We now use CP2K and LDA to find out at what biaxial strain in the (001) plane the strain normal to the plane of Na4SeS (P4/mmm) comes to -1.304 %, allowing a tolerance of 0.100 %. You cannot pick any setting you like, though. A run can be carried out at -2, -1, +1 and +2 % only.

Starting at +1 %, we obtain -0.643 %.

At the moment the value is too high. It helps to recall that a crystal that is stretched in a plane usually gets thinner across it. Following this, we choose +2 %, and the result is -1.258 %. This is near enough to -1.304 %, so we stop after two runs.